The search described below seeks the number of layers at which MoS2 (R3m) has a band gap of 1.86 eV, within 0.01 eV, with every run done with non-SCC DFTB+LJ in DFTB+. Before these calculations, all structures were relaxed with PBE+D3(BJ). Runs are available at 1, 2, 3 and 4 layers and at no other settings, which means the setting in question can only be one of these.

The first run, at 2 layers, gives 1.95 eV. This is too high, and since one run alone does not show which way to go, a second run is made at 1 layer, giving 2.13 eV. Having gone the wrong way, the search continues on the other side, at 3 layers, with a result of 1.88 eV. The change went the right way but fell short, and a run further along, at 4 layers, yields 1.85 eV. This lies within the tolerance, so the search ends here after four runs.